For Nb2CO2 (single layer), we vary the biaxial strain in its plane and calculate the film height with r2SCAN in GPAW 26.7.0 until it meets 4.53 Å, within 0.01 Å. Our setup supports runs at -2, -1, 0, +1 and +2 % only.

We start at 0 % and obtain 4.61 Å. To find the direction after a result above the target, we run at -1 % and obtain 4.65 Å.

A straight line through the last two runs reaches the target at about +2.0 %. The nearest available setting is +2 %, which gives 4.53 Å. With the result inside the tolerance around the target of 4.53 Å, the search finishes after three runs.